### Selection by minimum direct gap within crystals of three elements

The aim of this search is to find which of 13 crystals of three elements has a minimum direct gap of 2.19 eV, within 0.10 eV. The minimum direct gap is calculated for one candidate at a time with PBE in SIESTA. The geometries were not relaxed in the present calculations. They had been relaxed earlier with PBEsol.

The table below gives the known mean atomic mass for every candidate.

| candidate | structure | mean atomic mass (u) |
|---|---|---|
| In2AsP | R3m | 83.88 |
| BiVO4 | I4_1/a | 53.99 |
| LaLuO3 | P2_1/m | 72.38 |
| Al6Sb5As | Pm | 70.47 |
| ZrTiO4 | P-4m2 | 33.85 |
| Hg6Si2O7 | C2/m | 91.45 |
| ScAlO3 | P3m1 | 23.99 |
| Si2SnO6 | C2 | 30.10 |
| ScAlN2 | R-3m | 24.99 |
| Hf3Si3N8 | P-6 | 52.27 |
| HfTiO4 | Pmmm | 48.39 |
| CsLaO2 | P6_3/mmc | 75.95 |
| GaAlSb2 | R3m | 85.06 |

Among crystals of three elements, earlier results indicate that a higher mean atomic mass mostly goes with a smaller minimum direct gap. The selection of candidates is guided accordingly. The first candidate is Hf3Si3N8, whose minimum direct gap comes out as 2.33 eV. The result lies above the target. Accordingly, BiVO4 was selected, whose mean atomic mass of 53.99 u is higher. Its calculation yielded 2.19 eV. The result matches the target of 2.19 eV, so this is the crystal that was looked for.